Search among films with (100) faces for a given ionisation energy

Goal: among 15 films with (100) faces, find one with an ionisation energy of 7.7 eV within 0.1 eV. The ionisation energy is computed with PW91 in VASP for one candidate after another. The geometries come from an earlier relaxation with PBE. Earlier calculations give the band gap for each candidate, as follows.

```
candidate       crystal structure             film  band gap (eV)
Ga2O3(100)                   C2/m            6.1 Å          2.049
BiSbSe3(100)                 Pnma            5.8 Å          0.919
Cs2Se3(100)                Cmc2_1            8.1 Å          1.106
In3Cu5O4(100)                  P2            4.5 Å          0.455
HfO2(100)                  Pca2_1            5.3 Å          4.090
GaAlAs2(100)               Pmn2_1            8.1 Å          1.549
LaTi2TaO8(100)              I-4m2            7.1 Å          3.095
CdSO4(100)                 Pmn2_1           13.2 Å          2.788
MgSiN2(100)                Pna2_1            8.0 Å          2.101
ScSnSe2I(100)               I-4m2            9.0 Å          1.393
SiGe5(100)                   Imm2  8.1 Å, H-capped          1.019
SiGeO4(100)                  Cmmm            6.1 Å          3.072
Pb5Te2Se3(100)               C2/m           19.4 Å          0.547
Na3HF2(100)                  C2/m           10.0 Å          3.511
Sc5AlN6(100)                 C2/m            6.7 Å          0.468
```

For films with (100) faces, earlier results link a larger band gap to a higher ionisation energy in most cases. That guided which candidate I took.

The first candidate is SiGeO4(100), with an ionisation energy of 8.2 eV. Above the target, so next comes CdSO4(100), whose band gap is smaller at 2.788 eV. It gives 7.7 eV. That matches the target of 7.7 eV, and the search ends after two runs.